## Searching crystals of space group F-43m for a wanted net spin moment per atom

We looked for a crystal among 9 crystals of space group F-43m whose net spin moment per atom is 1.3 μB, with a tolerance of 0.1 μB. Each candidate was calculated in turn with LAK in VASP. The geometries were relaxed first, using PBE, and then kept fixed for these calculations. Earlier calculations give us the density of states near the Fermi level of each candidate, listed in the following table.

```
candidate    DOS within 0.2 eV of the Fermi level (states/eV per atom)
HfNbFe4                                                          0.683
CaTaFePbO6                                                       0.604
ZrNbFe4                                                          0.785
BaSrMgReO6                                                       0.361
FeCoNi2                                                          1.004
CoNi2Pd                                                          0.809
TaRuGePbO6                                                       0.291
BaSrCrBiSe6                                                      0.717
BaSrCrBiO6                                                       0.638
```

Our choice was guided by earlier results for crystals of space group F-43m, where those with a higher density of states near the Fermi level mostly also have a larger net spin moment per atom. We started with BaSrMgReO6, which gives 0.1 μB. This is too low, so next we tried a crystal with a higher density of states near the Fermi level: ZrNbFe4, whose density of states near the Fermi level is 0.785 states/eV per atom. It gives 1.3 μB. That is close enough, so this is the one.